This search covers 10 crystals of space group Fd-3m. We seek a band gap of 1.34 eV within 0.10 eV. Each candidate is calculated in turn with r2SCAN in the unnamed code. The table lists the mean nearest-neighbour distance of each candidate, taken from earlier calculations.

```
candidate  mean nearest-neighbour distance (Å)
Co3S4                                     2.16
Lu2Hf2O7                                  2.11
AgPO3                                     1.85
PbS2                                      2.69
Ge3N4                                     1.92
TaW                                       2.79
Nb                                        2.86
HfS2                                      2.55
LiCd                                      2.89
RuW                                       2.75
```

Earlier results for crystals of space group Fd-3m show that a larger mean nearest-neighbour distance mostly goes with a smaller band gap. This guides the choice.

First, PbS2: the band gap is 0.56 eV. Since the value is too low, we try Co3S4. Its mean nearest-neighbour distance of 2.16 Å is smaller. The result is 0.00 eV. Against expectation, Co3S4 moved the result away from the target. Mean nearest-neighbour distance is only part of the picture. The search continues. Since the value is too low, we try AgPO3. Its mean nearest-neighbour distance of 1.85 Å is smaller. The result is 1.30 eV. It meets the target within the tolerance. The search ends after three runs.